Finding a crystal with the wanted band gap among crystals that contain silicon

This page follows a search among 16 crystals that contain silicon for a band gap of 3.823 eV, within 0.200 eV. Each candidate gets its own HSE06@PBE calculation in GPAW 26.7.0. We relax the crystal structures with PBEsol before these calculations.

We start from the mean atomic mass, already known for all candidates:

| candidate | structure | mean atomic mass (u) |
|---|---|---|
| SiGe4SnN8 | C2/m | 39.24 |
| SiGe | R3 | 50.36 |
| HfSi2GeO8 | Pmm2 | 36.27 |
| HfSi3O8 | R3m | 32.56 |
| ZnSiP2 | I-42d | 38.85 |
| HfSi2Ge4SnO16 | C2/m | 37.49 |
| MgSiN2 | I-42d | 20.10 |
| ZrHfSiO6 | P2 | 43.75 |
| HfSi2GeO8 | C222 | 36.27 |
| BaHg2Si2S7 | Pc | 68.26 |
| GeSiC2 | Cm | 31.18 |
| SnSiO4 | P-3m1 | 35.13 |
| BaGaSiH | P3m1 | 59.04 |
| SiPb6O8 | P6_3mc | 93.29 |
| Si3GeSn2 | I-4m2 | 65.72 |
| ZrSi2GeO8 | C2/m | 29.00 |

Earlier results for crystals that contain silicon suggest a rule of thumb. If the mean atomic mass is higher, the band gap is mostly smaller, and this steers the search. The first candidate is BaHg2Si2S7, and its band gap comes out as 2.922 eV. Too low, so we pick BaGaSiH, with a lower mean atomic mass of 59.04 u, and get 0.883 eV. For BaGaSiH, the value goes the wrong way, which shows that the mean atomic mass is not all that counts. We need a higher result, so we take ZrSi2GeO8, with a lower mean atomic mass of 29.00 u. The calculation gives 5.165 eV. Fitting a straight line to the last two results gives about 38.41 u for the mean atomic mass. The closest candidate left is ZnSiP2 (38.85 u), which yields 1.986 eV. From the last two points, a straight line gave about 33.16 u for the mean atomic mass at the target. HfSi3O8, with 32.56 u, was nearest among those left and gave 6.106 eV. Since the value is too high, we try HfSi2Ge4SnO16, which has a higher mean atomic mass (37.49 u). It gives 4.022 eV. So this crystal is the one we look for, found after six runs.